Goal: a band gap of 3.05 eV (tolerance 0.10 eV) among 14 crystals of three elements. Method: vdW-DF-cx in SIESTA 5.4.2, one candidate per run. The crystal structures were relaxed beforehand with LDA. For every candidate, the mean atomic mass was known beforehand. It is listed below.

```json
[
  {"candidate": "NbAlRu2", "structure": "Heusler", "mean atomic mass (u)": 81},
  {"candidate": "Ge6SnPb", "structure": "P3m1", "mean atomic mass (u)": 95},
  {"candidate": "NaLaI4", "structure": "Pmc2_1", "mean atomic mass (u)": 112},
  {"candidate": "TaNO", "structure": "P2_1/c", "mean atomic mass (u)": 70},
  {"candidate": "Ba3GeO5", "structure": "I4/mcm", "mean atomic mass (u)": 63},
  {"candidate": "ScInO3", "structure": "R3c", "mean atomic mass (u)": 42},
  {"candidate": "Ba3TiO5", "structure": "I4/mcm", "mean atomic mass (u)": 60},
  {"candidate": "Ta3VO10", "structure": "Pm", "mean atomic mass (u)": 54},
  {"candidate": "BaTiO3", "structure": "Amm2", "mean atomic mass (u)": 47},
  {"candidate": "Sc3GaO6", "structure": "R3", "mean atomic mass (u)": 30},
  {"candidate": "Al5InN6", "structure": "R3", "mean atomic mass (u)": 28},
  {"candidate": "Ni3Sn2Sb2", "structure": "C2/m", "mean atomic mass (u)": 94},
  {"candidate": "InNi4Sb", "structure": "P-6m2", "mean atomic mass (u)": 79},
  {"candidate": "Ni4SiGe3", "structure": "Pmn2_1", "mean atomic mass (u)": 60}
]
```

For crystals of three elements, earlier results show that a higher mean atomic mass mostly goes with a smaller band gap, and I choose the next candidate on that basis.

I started with NbAlRu2 and obtained 0.00 eV. To bring the value up, I picked Sc3GaO6, with a lower mean atomic mass (30 u), and got 4.42 eV. Linear estimate: mean atomic mass of about 46 u. Nearest remaining candidate: BaTiO3, 47 u. Result: 2.06 eV. A straight line through the last two results puts the target at a mean atomic mass of about 40 u. Of the remaining candidates, ScInO3 comes nearest (42 u), and it gave 3.01 eV. With this result inside the tolerance, I have found the crystal, after four runs.